We want to find, among 10 films with (11-20) faces, one whose ionisation energy is 4.34 eV to within 0.09 eV. Each candidate is calculated in turn with PBEsol in VASP 6.6.1.

We start from the mean nearest-neighbour distance of each candidate, which earlier calculations provide, as shown in the following table.

| candidate | crystal structure | film | mean nearest-neighbour distance (Å) |
|---|---|---|---|
| Al3Sb2As(11-20) | P3m1 | 4.2 Å | 2.52 |
| La2BiSb(11-20) | R-3m | 4.6 Å | 3.08 |
| Al4Ga2Bi3Sb3(11-20) | – | 9 Å, Bi at the surface | 2.67 |
| GaBN2(11-20) | P3m1 | 4.3 Å | 1.58 |
| Li2TaSbO6(11-20) | R-3 | 7.8 Å | 1.92 |
| Mg3HgTe3S(11-20) | P3m1 | 8.9 Å | 2.62 |
| Al2In3P5(11-20) | R3m | 6.1 Å | 2.43 |
| ZnHgS2(11-20) | R3m | 5.9 Å | 2.32 |
| AlInO3(11-20) | R3c | 10.3 Å | 1.91 |
| GaInAsP(11-20) | P3m1 | 6.1 Å | 2.43 |

To pick candidates, we rely on what earlier results for films with (11-20) faces show: those with a larger mean nearest-neighbour distance mostly have a lower ionisation energy.

1. A first calculation for Li2TaSbO6(11-20) gives an ionisation energy of 7.18 eV.
2. The target lies below this value. The next crystal should have a larger mean nearest-neighbour distance, and La2BiSb(11-20), at 3.08 Å, is chosen. Its result is 3.94 eV.
3. Because the result is too low, we choose Al4Ga2Bi3Sb3(11-20) next, whose mean nearest-neighbour distance of 2.67 Å is smaller. Its value is 4.33 eV.

This crystal meets the tolerance, and the search closes after three runs.